# Single layers screened for a target effective hole mass

The task is to find, among 11 single layers, one whose effective hole mass equals 1.721 mₑ within 0.050 mₑ. Calculations with r2SCAN+D3(BJ) in VASP 6.6.1 are done one candidate at a time.

Each candidate's minimum direct gap is available from earlier calculations. These values appear in the table that follows.

```
candidate	minimum direct gap (eV)
SiP	2.202
PtSnS4	1.991
ZrHf3Se3S5	1.153
CaH2O2	4.455
GaInS2	2.543
BiSb5Te9	1.039
AgSbP2Se6	1.782
PtSnSe2S2	1.758
Zr2HfSnS8	1.641
GeP	2.164
GeSn3S8	1.583
```

We draw on earlier results for single layers. In these, a larger minimum direct gap usually comes with a larger effective hole mass. The search is guided accordingly.

The search starts with GeP, which gives 1.387 mₑ.

This is too low. The next candidate should have a larger minimum direct gap. We take GaInS2, with a minimum direct gap of 2.543 eV. It gives 3.501 mₑ.

A straight line through the last two results puts the target at a minimum direct gap of about 2.224 eV. Of the remaining candidates, SiP comes nearest, at 2.202 eV. It gives 1.711 mₑ.

This crystal meets the requirement, and the search ends.